Searching crystals of four elements for a target volume per atom

The question here is which of 16 crystals of four elements has a volume per atom of 13.2 Å³, within 0.3 Å³, with the volume per atom calculated for one candidate at a time at the PBE+U level in VASP.

The mean atomic mass of every candidate is already known and is listed in the following table.

| candidate | structure | mean atomic mass (u) |
|---|---|---|
| NiCuAsO4 | P2_1/c | 37.31 |
| LiMgFeF6 | P-31c | 22.34 |
| EuNi4Cu5Sn4 | I4/mcm | 84.24 |
| V2FeO3F6 | C2 | 26.64 |
| LiLa4MnO8 | Cmmm | 53.25 |
| SrAl2Fe2O6 | I4cm | 31.75 |
| Li3VGa3O8 | C2/m | 27.26 |
| SrMnBiO4 | C2 | 59.36 |
| FeHg3OF6 | P6_3mc | 71.60 |
| YFe3Ni4O12 | Im-3 | 34.16 |
| Ba3MnHgO6 | R-3c | 69.41 |
| CsGdW2O8 | C2/c | 65.49 |
| NaYFe6O8 | R-3 | 35.93 |
| KCrSbO4 | R-3 | 39.55 |
| Li4MnRuO6 | C2 | 23.31 |
| Rb3Co2NiF9 | R-3m | 40.26 |

Earlier results for crystals of four elements point to a common trend: where the mean atomic mass is higher, the volume per atom is mostly larger as well. This relation guided the choice of candidates.

Calculated first, EuNi4Cu5Sn4 has a volume per atom of 16.4 Å³.

Because the last value is too high, SrMnBiO4 is chosen next for its lower mean atomic mass of 59.36 u, yielding 15.0 Å³.

A straight line through the last two points indicates a mean atomic mass of about 27.37 u, and Li3VGa3O8, whose mean atomic mass of 27.26 u is the nearest among the rest, returns 9.9 Å³.

Joining the last two results by a straight line suggests a mean atomic mass near 48.03 u. The nearest remaining candidate is LiLa4MnO8, with 53.25 u, for which the result is 13.5 Å³.

The crystal thus satisfies the requirement, and the search concluded after four runs.